## Locating the pressure at which LiYS2O8 (Amm2) attains a target minimum direct gap

Calculations with LDA, performed in VASP, are used to determine the pressure at which the minimum direct gap of LiYS2O8 (Amm2) equals 5.370 eV to within 0.020 eV. Within this study, a crystal can be evaluated at 0, 5, 10 and 15 GPa only.

The initial setting is 15 GPa. This gives 5.588 eV. The first run lay at the limit of the available settings, and its value is too high. Of the settings left, 5 GPa is taken next. The result is 5.357 eV.

This is within the tolerance around the target, and no further runs are needed. The search required two runs in total. Exactly 5.370 eV would, by interpolation between the runs, correspond to a setting of about 5.56 GPa.